The task was to find which of 11 crystals with the wurtzite structure has an elastic constant C11 of 152.4 GPa, within 3.0 GPa. The elastic constant C11 was calculated for one candidate at a time with PET-OMat-S in UPET 0.3.1.

Values of mean nearest-neighbour distance for all candidates, taken from previous calculations, were as follows.

```
candidate	mean nearest-neighbour distance (Å)
LiCl	2.3841
ZnTe	2.6774
GaSb	2.6893
HgS	2.5978
CdSe	2.6870
InSb	2.8717
MgS	2.4645
SnC	2.1970
AlAs	2.4801
CdS	2.5703
AlP	2.3827
```

The choice was guided by earlier results for crystals with the wurtzite structure, among which a larger mean nearest-neighbour distance mostly went with a lower elastic constant C11. A first calculation for LiCl returned 36.6 GPa. Too low. The next candidate, SnC, had a smaller mean nearest-neighbour distance (2.1970 Å) and gave 246.6 GPa. The value was above the target. AlP followed, with a larger mean nearest-neighbour distance of 2.3827 Å, and yielded 150.8 GPa. This crystal matched the requirement, and the search ended after three runs.